**Screening crystals that contain phosphorus for a chosen minimum direct gap**

Of 10 crystals that contain phosphorus, one was sought with a minimum direct gap of 1.556 eV, within 0.060 eV. The minimum direct gap was calculated candidate by candidate, using revTPSS in VASP. The calculations started from structures already relaxed with PBEsol. The table gives the known mean atomic mass of every candidate.

```
candidate   structure  mean atomic mass (u)
AlGaIn2P4          Cm                 56.28
MgCdGe2P4         I-4                 50.73
Na3AlP2          Ibam                 26.32
In2AsP           P3m1                 83.88
AlIn2P3            Cc                 58.26
Al5Sb2As2P        R3m                 55.92
GaAlP2            R3m                 39.66
In4SbP3         I-42m                 84.25
Ga4SbAs2P3         Cm                 64.34
Al2InAsP2        P3m1                 50.94
```

Guide for the choice: in earlier results for crystals that contain phosphorus, those with a higher mean atomic mass mostly had a smaller minimum direct gap.

First candidate: Ga4SbAs2P3. Its minimum direct gap came out as 0.564 eV.

Result too low. Moved to a lower mean atomic mass with GaAlP2 (39.66 u): 2.105 eV.

A linear estimate gave a mean atomic mass of about 48.45 u for the target. Among the remaining crystals, MgCdGe2P4 (50.73 u) came nearest. It gave 1.502 eV.

Its result lay within the tolerance, so this was the crystal looked for. The search ended after three runs.